**Finding the share of Ti replaced by Hf that gives Ba2SrTi3O9 (Cmmm) a set lattice parameter c**

We calculate the lattice parameter c of Ba2SrTi3O9 (Cmmm) with PBEsol in VASP 6.6.1 at several values of the share of Ti replaced by Hf until it equals 4.0235 Å within 0.0090 Å. The calculations can be run at 0, 33.3, 66.7 and 100 % and at no other setting.

Start at 66.7 %, which gives 4.0849 Å.

The value exceeds the target. A second run at 100 %, to find the direction, gives 4.1292 Å.

Drawing a straight line through the last two results gives roughly 21 %. The closest setting, 33.3 %, yields 4.0256 Å.

This lies within the tolerance. Done after three runs.